At which share of Ti replaced by Sc does TiB2 (P6/mmm) have a maximum zone-centre vibration frequency of 896.5 cm⁻¹, to within 7.0 cm⁻¹? Calculations with PET-OMAD-S in UPET are used to answer this. The available settings are 0, 33.3, 66.7 and 100 %, and runs at settings in between are not possible.

Starting at 33.3 %, the calculation gives 880.3 cm⁻¹.

Next comes 66.7 %, because the value is too low and one run alone does not tell which way to go. This gives 826.8 cm⁻¹.

Next comes 0 %, on the other side, because the last step moved away from the target. The result is 899.2 cm⁻¹.

Here the result falls within the tolerance around the target 896.5 cm⁻¹, and the search ends.

By interpolation, the value would be exactly 896.5 cm⁻¹ at about 4.8 %.

The table below lists every run described above, in the order in which it was made.

<table>
<tr><th>share replaced (%)</th><th>max. vibration at Γ (cm⁻¹)</th></tr>
<tr><td>33.3</td><td>880.3</td></tr>
<tr><td>66.7</td><td>826.8</td></tr>
<tr><td>0</td><td>899.2</td></tr>
</table>